**Pressure and the volume per atom of Sc12MnCoTe4 (P-62m)**

The task for Sc12MnCoTe4 (P-62m) is to find the pressure that brings its volume per atom to 20.488 Å³, within 0.100 Å³, using SevenNet-l3i5 calculations in SevenNet 0.13.0. Runs can be done at 0, 2, 4, 6 and 8 GPa only.

First run at 0 GPa: 21.938 Å³. Because pressure lowers the volume per atom, a value that is too high means stepping toward 4 GPa. Result: 20.879 Å³.

From the last two runs, a linear estimate gives roughly 5.5 GPa. The closest setting that can be run is 6 GPa, and it yields 20.429 Å³. That is within tolerance, so the search stops here.